## Candidates for a target band gap among crystals that contain zinc

Question: which of 9 crystals that contain zinc has a band gap of 1.787 eV, within 0.070 eV? The band gap is calculated with PBE+D3 in Quantum ESPRESSO 7.5, one candidate at a time. Lattice parameters and atomic positions come from an earlier relaxation with PBEsol. For all candidates the mean atomic mass is available in advance, as listed below.

\begin{tabular}{lr}
\hline
candidate & mean atomic mass (u) \\
\hline
Zn4Te3Se (Amm2) & 90 \\
ZnCuAs (half-Heusler) & 68 \\
MgZnO2 (P3m1) & 30 \\
ZnAgAs (half-Heusler) & 83 \\
MgZn2O3 (Imm2) & 34 \\
Zn5TeSe2S2 (R3m) & 68 \\
Zn4SeS3 (Amm2) & 55 \\
ZnCd2SeS2 (Imm2) & 72 \\
Zn4Te2SeS (Amm2) & 78 \\
\hline
\end{tabular}

Among crystals that contain zinc, a higher mean atomic mass mostly goes with a smaller band gap, according to earlier results. The choice of the next candidate follows this trend. Starting with MgZn2O3 gives 1.523 eV. Too low. Moving to a lower mean atomic mass, MgZnO2 (30 u) is calculated next and gives 1.827 eV. This meets the target within the tolerance, and the search among the crystals ends here.